Using PBEsol in the unnamed plane-wave code, I compute the product of resistivity and mean free path of one candidate after another among 10 elemental crystals until one is at 7.2 ×10⁻¹⁶ Ω m² to within 0.1 ×10⁻¹⁶ Ω m². Listing the volume per atom of each candidate, taken from calculations done before:

| candidate | structure | volume per atom (Å³) |
|---|---|---|
| In | R-3m | 25.60 |
| Ir | fcc | 14.05 |
| Al | hcp | 16.31 |
| Ir | P4_2/mnm | 14.27 |
| In | I4/mmm | 25.54 |
| In | hcp | 25.77 |
| In | Cmcm | 25.77 |
| Nb | Fddd | 17.83 |
| Al | fcc | 16.18 |
| Nb | bcc | 17.48 |

Previous results for elemental crystals link a larger volume per atom with a larger product of resistivity and mean free path in most cases, and I choose the next candidate with that in mind. For Ir (fcc), the first candidate, the result is 3.7 ×10⁻¹⁶ Ω m². The result is below the target, so I picked In (hcp), with a larger volume per atom of 25.77 Å³. Result: 7.2 ×10⁻¹⁶ Ω m². That matches 7.2 ×10⁻¹⁶ Ω m² within tolerance, so I have my crystal.